The aim here is to find, among 10 crystals that contain lead, one with an effective electron mass of 0.16 mₑ to within 0.02 mₑ. Each candidate gets its own r2SCAN+rVV10 calculation in VASP 6.6.1, one after the other.

Here is the band gap of every candidate, as found in earlier calculations.

| candidate | structure | band gap (eV) |
|---|---|---|
| MgPbS2 | R3m | 1.435 |
| SnPbCl4 | R-3m | 2.456 |
| CdPbTeSe | P3m1 | 0.905 |
| ZnWPb2O6 | Fm-3m | 2.874 |
| Pb4Sb2Te2S5 | R-3m | 0.431 |
| Pb2TeSe | Pmn2_1 | 0.733 |
| SnPbO3 | cubic perovskite | 2.290 |
| SrPbO2 | Pmc2_1 | 1.677 |
| ZnPb3O4 | P4mm | 1.825 |
| SnPbSeS | Amm2 | 0.804 |

Among crystals that contain lead, a larger band gap has mostly gone with a larger effective electron mass in earlier results, so that is our guide here.

Starting with SnPbO3, we get an effective electron mass of 0.27 mₑ. The value is too high, so we went for ZnPb3O4, which has a smaller band gap of 1.825 eV. It gives 0.46 mₑ. For ZnPb3O4 the result moved away from the target, which shows that the band gap alone does not settle it. The search continues. To bring the value down to the target, we chose a crystal with a smaller band gap, namely CdPbTeSe at 0.905 eV. The result is 0.35 mₑ. To bring the value down to the target, we chose a crystal with a smaller band gap, namely Pb4Sb2Te2S5 at 0.431 eV. The result is 0.13 mₑ. A straight line through the last two results puts the target at a band gap of about 0.496 eV. Of the candidates left, Pb2TeSe comes closest, with 0.733 eV, and it gives 0.16 mₑ. This is the one we were looking for, found after five runs.